Among 16 crystals that contain vanadium, one with a bulk modulus of 166.71 GPa, within 8.00 GPa, was to be found. Candidates were calculated one at a time with PET-OMat-S in UPET.

From earlier calculations, the following values of formation energy are available for the candidates:

\begin{tabular}{lr}
\hline
candidate & formation energy (eV/atom) \\
\hline
TaNb2V3N6 (Pm) & -1.150 \\
Zr3V2CN4 (R-3m) & -1.338 \\
Zr2VW3Si3 (Amm2) & -0.428 \\
TiVC (P3m1) & -0.569 \\
Zr3VB4 (Pm) & -0.672 \\
VAlC2 (R3m) & 0.143 \\
VN (WC type) & -1.233 \\
Zr2VRu3Si3 (Amm2) & -0.774 \\
Ti3V3C2N4 (C2/m) & -1.182 \\
VCrN2 (Pmm2) & -0.943 \\
ZrVCo4Si4 (C2/m) & -0.580 \\
V4CN3 (Pm-3m) & -0.895 \\
V2CoNi2Si4 (P3m1) & -0.209 \\
ScHf2V (Pmm2) & 0.221 \\
V2W3 (C2/m) & -0.064 \\
ZrVSiC (R3m) & -0.514 \\
\hline
\end{tabular}

For crystals that contain vanadium, a higher formation energy has been found in earlier results to go mostly with a lower bulk modulus. The choice was guided by this.

1. The first candidate taken was V4CN3, and its bulk modulus came out as 302.63 GPa.
2. The result exceeded the target, and V2W3, whose formation energy was −0.064 eV/atom, was chosen for its higher formation energy. It gave 246.46 GPa.
3. Too high a result was obtained, and the next candidate, ScHf2V, was picked for its higher formation energy of 0.221 eV/atom. Its result is 77.99 GPa.
4. A linear estimate from the last two results places the target at a formation energy of about 0.071 eV/atom. The nearest remaining candidate is VAlC2, at 0.143 eV/atom, which gave 163.69 GPa.

The tolerance is met, so this is the crystal that was being looked for.